Finding a crystal with a given bulk modulus among crystals that contain zinc

The task is to find, among 11 crystals that contain zinc, one whose bulk modulus equals 71.1 GPa within 2.0 GPa. Calculations with PET-MAD-S 1.6 in UPET 0.3.1 are done one candidate at a time. The table below gives the mean nearest-neighbour distance of each candidate, taken from earlier calculations.

| candidate | mean nearest-neighbour distance (Å) |
|---|---|
| Zn5TeS4 (R3m) | 2.36 |
| ZnCdW2O8 (P2) | 1.88 |
| La2MgZn (P4/mmm) | 3.35 |
| Mg3Zn2Cd4Se9 (Cm) | 2.53 |
| Zn3CdTeSeS2 (Cm) | 2.43 |
| Zn4Te3Se (P-43m) | 2.55 |
| Zn3CdF8 (C2/m) | 2.03 |
| MgZn4S5 (I-4m2) | 2.35 |
| Mg3ZnSe4 (P-43m) | 2.51 |
| ZnCd4Te5 (Imm2) | 2.76 |
| Zn4CdS5 (R3m) | 2.35 |

We draw on earlier results for crystals that contain zinc. In these, a larger mean nearest-neighbour distance usually comes with a lower bulk modulus. The search is guided accordingly.

The first candidate is Zn4Te3Se. Its bulk modulus comes out as 49.5 GPa. Too low. We move to a smaller mean nearest-neighbour distance and select MgZn4S5, with 2.35 Å. There the value is 72.0 GPa. The result matches the target of 71.1 GPa. This crystal is the one sought.